I tried to determine the thickness of a film with (001) faces at which Ti2AlO5 (Cmcm) reaches a mean nearest-neighbour distance of 1.856 Å, allowing a deviation of 0.003 Å. All runs were done with SevenNet-0 in SevenNet. The settings available to me were 4.8, 9.7, 14.5 and 19.3 Å, and no others.

I began with a run at 14.5 Å, which gave 1.869 Å. With the value too high and only one point so far, I needed a second run to see the trend. At 19.3 Å I got 1.875 Å.

I had moved in the wrong direction, so my next run was at 9.7 Å, on the other side. The result was 1.856 Å. So the answer is 9.7 Å, where the value is 1.856 Å. This took three runs.